Calculations with PBE (ABINIT) are used to find the biaxial strain in the (0001) plane that brings the density of InN (wurtzite) to 6.53 g/cm³, within 0.01 g/cm³. Calculations are available only at the following settings: -0.75, 0, +0.75 and +1.5 %.

The search starts at 0 %, giving 6.66 g/cm³. It is known that stretching a crystal usually lowers its density. As the value so far is too high, the search moves to +1.5 %, which gives 6.53 g/cm³. This meets the target of 6.53 g/cm³ within tolerance, and the search stops.